We want the maximum zone-centre phonon frequency without LO shift of MgAlGaSe4 (I-4) to be 381 cm⁻¹, give or take 2 cm⁻¹. The setting we change is the pressure. Each run is an r2SCAN calculation in the unnamed plane-wave code. Only a fixed set of settings can be run: 0, 1, 2 and 4 GPa.

First run: at 0 GPa, we get 364 cm⁻¹. Since the first setting was at the end of the list and gave a value that is too low, the remaining settings all lie on one side. We take 1 GPa. The result is 372 cm⁻¹. A straight line through the last two points meets the target at roughly 2.1 GPa. So we try 2 GPa next. The result is 380 cm⁻¹. Good, that is within the tolerance. No more runs are needed.

Here are all the runs from above, in the order in which they were done.

| pressure (GPa) | max. phonon at Γ, no LO shift (cm⁻¹) |
|---|---|
| 0 | 364 |
| 1 | 372 |
| 2 | 380 |